The target is a maximum zone-centre phonon frequency without LO shift of 252.7 cm⁻¹, within 6.0 cm⁻¹, among 11 crystals that contain nickel. Each candidate's maximum zone-centre phonon frequency without LO shift is calculated in turn with PBEsol in the unnamed plane-wave code.

Below is the mean nearest-neighbour distance of each candidate, taken from earlier calculations.

| candidate | structure | mean nearest-neighbour distance (Å) |
|---|---|---|
| MnNi4Ge3 | Im-3m | 2.4993 |
| ZnNi | CsCl type | 2.4610 |
| TiNi | CsCl type | 2.5723 |
| Ta2CoNi | Pmmm | 2.6576 |
| Ni3Sn2Bi2 | C2/m | 2.6262 |
| InNiCu2 | P4/mmm | 2.6127 |
| GaNi4Ge3 | Im-3m | 2.5215 |
| ZrNiSi4 | R-3m | 2.3720 |
| InNiSn | I4/mmm | 2.6888 |
| FeNiSb | half-Heusler | 2.4952 |
| NiPd2Si6 | I4/mmm | 2.4140 |

Among crystals that contain nickel, a larger mean nearest-neighbour distance has mostly gone with a lower maximum zone-centre phonon frequency without LO shift in earlier results. That guided the choice here. First candidate: InNiSn, giving 187.4 cm⁻¹. Since the value is too low, the next choice is TiNi, whose mean nearest-neighbour distance is smaller at 2.5723 Å. The result is 212.5 cm⁻¹. The last two results give a linear estimate of about 2.3857 Å for the mean nearest-neighbour distance. Among the remaining candidates, ZrNiSi4 is nearest at 2.3720 Å. It gives 417.2 cm⁻¹. A linear estimate through the last two results puts the mean nearest-neighbour distance at about 2.5330 Å. The nearest remaining crystal, GaNi4Ge3 at 2.5215 Å, gives 222.1 cm⁻¹. The linear estimate from the last two results is a mean nearest-neighbour distance of about 2.4981 Å. The closest remaining candidate is MnNi4Ge3, at 2.4993 Å, giving 258.2 cm⁻¹. So this crystal is the one that was wanted, and no further candidates need to be checked.